Which of 13 crystals that contain calcium has a density of 7.3 g/cm³, within 0.2 g/cm³? To find out, we run PBE calculations in the unnamed code, one candidate per run. Here is the mean atomic mass of each candidate, which is already known:

| candidate | structure | mean atomic mass (u) |
|---|---|---|
| CaF | zinc blende | 30 |
| CaIr2S4 | spinel | 79 |
| Ca2Se | P-4m2 | 53 |
| Ca2SeI2 | P6/mmm | 83 |
| CaTa | CsCl type | 111 |
| CaAlBrCl3 | Cmmm | 42 |
| CaH | P6/mmm | 21 |
| CaAu4 | Cmmm | 166 |
| CaO | NiAs type | 28 |
| CaCu3C2 | P6/mmm | 42 |
| CaB3 | Immm | 18 |
| CaSn3Se4 | Pm-3m | 89 |
| BaCa2 | I4/mmm | 72 |

We can lean on earlier results here. For crystals that contain calcium, a higher mean atomic mass mostly comes with a higher density. We start with CaAlBrCl3, whose density comes out as 1.5 g/cm³. Below the target. Next is CaAu4, whose mean atomic mass is higher at 166 u, giving 8.7 g/cm³. That is too high, so a crystal with a lower mean atomic mass comes next: CaTa, with a mean atomic mass of 111 u. It gives 7.4 g/cm³. So the search is over, since this crystal is the one being looked for.